The task is to find the thickness of a film with (10-10) faces at which the ionisation energy of MgS (wurtzite) reaches 6.649 eV, within 0.004 eV, using LAK calculations in VASP. The available settings were limited to 3.5, 7, 10.5 and 13.9 Å.

Starting at 10.5 Å, the calculation gives 6.571 eV. A second run at 7 Å is needed, because the value is too low and one point alone does not show the direction. It gives 6.636 eV.

The last step went the right way but not far enough, so the next run is at 3.5 Å, further on. It gives 6.647 eV. With this value inside the tolerance, the search stops after three runs.